How the pressure sets the lattice parameter c of TiAlIrRu (P4mm)

Here we want to know what pressure brings the lattice parameter c of TiAlIrRu (P4mm) to 5.946 Å, within a tolerance of 0.003 Å. Each step is a calculation with PBEsol using GPAW 26.7.0. For this question, the allowed settings are 0, 3, 6 and 9 GPa. A run at any other setting is not possible.

At 0 GPa, the first run comes out at 5.987 Å. So far the value is too high. Since pressure usually shortens the lattice parameters, the next setting should lie on the side this points to, so we try 3 GPa. It gives 5.964 Å.

Using a straight line through the two latest results, the estimate is about 5.3 GPa. The closest setting we can use is 6 GPa, and it yields 5.944 Å. Here the result matches the target of 5.946 Å within the tolerance, and the search ends.